Which share of Cd replaced by Hg brings the band gap of CdCN2 (R-3m) to 1.56 eV, within 0.06 eV, can be answered with PBEsol calculations in SIESTA, and that is what was done here. We can run the calculation at 0, 33.3, 66.7 and 100 % and at no other setting.

The search begins at 100 %, which gives 0.97 eV. The first run used the setting at the very end of the range, and its result was too low, so the search continued with the settings on the only side left, beginning with 33.3 %. It gave 1.53 eV. This is close enough to the target of 1.56 eV, and the search ends after two runs.